Calculations with PBEsol in VASP determine the formation energy of 12 crystals that contain cobalt, one at a time, until one comes to −1.123 eV/atom, within 0.060 eV/atom.

The table lists the mean nearest-neighbour distance of each candidate from earlier calculations.

```
candidate          mean nearest-neighbour distance (Å)
TiCoSi (P-62m)                                  2.3897
MgCo6Ge6 (P6/mmm)                               2.4169
FeCo2Pd (P2_1/m)                                2.4573
CoCu5S8 (R-3m)                                  2.2362
CaCo2SnO6 (R32)                                 1.9401
Co3PtSi8 (Cmmm)                                 2.3038
MgCo4O5 (I-4)                                   1.9106
Al8CoNi4Rh (P2/m)                               2.4217
Co2NiIrSi4 (Pm)                                 2.2827
MnCoF4 (Cmmm)                                   2.0288
Al2CoCu7 (Pm)                                   2.4823
CoCu2Sn (Pmmn)                                  2.5560
```

Earlier results for crystals that contain cobalt show that those with a larger mean nearest-neighbour distance mostly have a higher formation energy. This trend guided the choice of candidates.

1. The first candidate is CoCu5S8, with a formation energy of −0.194 eV/atom.
2. With the value too high, the next candidate is MgCo4O5, with a smaller mean nearest-neighbour distance (1.9106 Å). It yields −1.086 eV/atom.

This crystal meets the target of −1.123 eV/atom, so the search stops here.